## Searching crystals that contain barium for a target elastic constant C13

We want to find, among 11 crystals that contain barium, one with an elastic constant C13 of 47.68 GPa, give or take 3.00 GPa. Candidates are calculated one after another with SevenNet-l3i5 in SevenNet 0.13.0. We already have the mean nearest-neighbour distances of all the candidates from earlier work:

| candidate | mean nearest-neighbour distance (Å) |
|---|---|
| Ba2ScTaO6 (P4/mmm) | 2.191 |
| Ba2HfReO6 (P4/mmm) | 2.230 |
| Ba3HfTi2O9 (P-3m1) | 2.188 |
| BaTiSb2 (I4/mmm) | 3.080 |
| Ba2CeNbO6 (P4/mmm) | 2.271 |
| BaCd2BiSb (P3m1) | 3.088 |
| BaTiAl2O6 (P4/mmm) | 1.990 |
| BaTaNO2 (P4/mmm) | 2.241 |
| BaZn4Si3 (P4/mmm) | 2.659 |
| Ba2CoNiSe4 (P4mm) | 2.636 |
| BaCaZr2O6 (P4/mmm) | 2.264 |

In earlier work on crystals that contain barium, the elastic constant C13 has generally been lower where the mean nearest-neighbour distance is larger, so we pick candidates with that in mind.

A first calculation, for Ba2HfReO6, yields an elastic constant C13 of 104.23 GPa.

Too high, then, so we look for a larger mean nearest-neighbour distance and pick BaTiSb2 (3.080 Å). The result is 29.29 GPa.

The value falls short of the target, which points to a smaller mean nearest-neighbour distance. The next candidate is BaZn4Si3, with 2.659 Å, giving 47.94 GPa.

This is the crystal in question, found after three runs.